Screening crystals that contain ruthenium by maximum zone-centre phonon frequency without LO shift

Which of 9 crystals that contain ruthenium has a maximum zone-centre phonon frequency without LO shift of 333.55 cm⁻¹, within 4.00 cm⁻¹? To find out, I calculated the maximum zone-centre phonon frequency without LO shift of the candidates one at a time with MACE-MPA-0 in MACE 0.3.16. As a starting point, here are the bulk moduli of the candidates from earlier calculations.

```
candidate          bulk modulus (GPa)
TiAl2Ru3 (P4/mmm)               204.1
ZrNbRu2 (P4/mmm)                177.3
NiRu3 (Cmc2_1)                  302.8
Al8Cu2PtRu (C222)               138.9
BaYCuRuO5 (P4mm)                110.2
AlNiCuRu (P4mm)                 179.7
Ta4CoRuMo2 (R-3m)               274.2
MnNi3Pt3Ru (P4mm)               223.2
TiTaRu4 (F-43m)                 252.2
```

In earlier results for crystals that contain ruthenium, the bulk moduli and maximum zone-centre phonon frequencies without LO shift mostly move in opposite directions, a higher bulk modulus going with a lower maximum zone-centre phonon frequency without LO shift. I used this when choosing among the candidates. Starting with Ta4CoRuMo2, I obtained a maximum zone-centre phonon frequency without LO shift of 231.00 cm⁻¹. That is too low, so I took a crystal with a lower bulk modulus next: TiAl2Ru3, with a bulk modulus of 204.1 GPa. It gave 319.17 cm⁻¹. A linear estimate from the last two results gives a bulk modulus of about 192.7 GPa. The closest remaining candidate is AlNiCuRu, with 179.7 GPa, which gave 270.41 cm⁻¹. The value for AlNiCuRu departed from the target rather than approaching it. The bulk modulus therefore cannot be all that matters, but the search continued. To bring the value up, the next crystal needed a lower bulk modulus. I took Al8Cu2PtRu, with 138.9 GPa, and the result was 336.95 cm⁻¹. This is the crystal I was looking for, so the search ends here.